### Finding the pressure that gives ZnSiPbS4 (R3m) the wanted lattice parameter a

This entry searches for the pressure at which the lattice parameter a of ZnSiPbS4 (R3m) is 3.624 Å, allowing 0.006 Å. optB88-vdW calculations in CP2K 2026.2 supply the values. Runs are possible only at the following settings: 0, 1.5, 3, 4.5 and 6 GPa.

First run: at 6 GPa, the value is 3.508 Å. The value so far is too low. Since pressure usually shortens the lattice parameters, the next run moves to 4.5 GPa, which gives 3.534 Å. A linear estimate from the last two points puts the target near -0.7 GPa. I run at 0 GPa, the closest setting, and get 3.623 Å. The target of 3.624 Å is now met within the tolerance, so the search ends after three runs.

Below is the full list of these runs, in the order in which they were run.

| pressure (GPa) | a (Å) |
|---|---|
| 6 | 3.508 |
| 4.5 | 3.534 |
| 0 | 3.623 |